Among 13 crystals of three elements, the one with an isotopically pure lattice thermal conductivity at 300 K of 44.7 W/(m K), within 4.0 W/(m K), was sought. The isotopically pure lattice thermal conductivity at 300 K was calculated for one candidate at a time with PBEsol in VASP. For each candidate, the transverse speed of sound is known from previous calculations and is shown in the table below.

```
candidate         transverse speed of sound (km/s)
Bi2SeO2 (I4/mmm)                             1.898
BeHgS2 (P3m1)                                2.227
GaAsS4 (I-4)                                 2.058
LuBO3 (R-3c)                                 3.093
CsCdP (P4/nmm)                               1.748
ScAlAs2 (P3m1)                               1.863
CaZn2P2 (P-3m1)                              3.413
GaB3P4 (P-43m)                               5.687
Ga2InSb3 (Imm2)                              2.164
B4PN3 (P-43m)                                8.978
Zn3TeS2 (P3m1)                               2.465
Zn2TeS (R3m)                                 2.303
Ca2AsI (R-3m)                                2.320
```

Among crystals of three elements, a higher transverse speed of sound has been found in earlier results to go mostly with a higher isotopically pure lattice thermal conductivity at 300 K, and the choice of candidates was guided accordingly.

A value of 3.2 W/(m K) was obtained for the first candidate, GaAsS4. Too low a result led to the choice of a crystal with a higher transverse speed of sound, namely CaZn2P2 (3.413 km/s), which yielded 7.0 W/(m K). As the value fell short of the target, GaB3P4, whose transverse speed of sound is higher at 5.687 km/s, was calculated next and gave 102.4 W/(m K). The search was concluded without a match. On the basis of the results obtained and the rule by which the search was guided, the sought crystal would be expected to have a transverse speed of sound between 3.413 km/s and 5.687 km/s, but none of the remaining untried candidates falls in that range. The closest value found was that of CaZn2P2, at 7.0 W/(m K).